Calculations with PBEsol in the unnamed plane-wave code are made, candidate by candidate, to find which of 9 crystals of three elements reaches a phonon-limited resistivity at 300 K of 31 μΩ cm within 1 μΩ cm. Values of Drude plasma energy from earlier calculations are available for all candidates. They are given below.

| candidate | Drude plasma energy (eV) |
|---|---|
| CaCu2Si2 (I4/mmm) | 5.9 |
| Ti2CN (P4/mmm) | 5.9 |
| TaVC2 (R-3m) | 5.4 |
| NbWMo2 (P2/m) | 7.4 |
| CaRh2P2 (I4/mmm) | 3.0 |
| Hf2TiC3 (I4/mmm) | 3.2 |
| HfCo2Si2 (I4/mmm) | 4.5 |
| HfTaC2 (P4/mmm) | 6.6 |
| VSiGe (P4/nmm) | 4.5 |

The choice is guided by earlier results for crystals of three elements, in which a higher Drude plasma energy mostly came with a lower phonon-limited resistivity at 300 K. Calculation of the first candidate, HfTaC2, yields 15 μΩ cm. With the result too low, TaVC2 is calculated next, as its Drude plasma energy of 5.4 eV is lower. The value obtained is 31 μΩ cm. This crystal is therefore the one sought, and the search ends after two runs.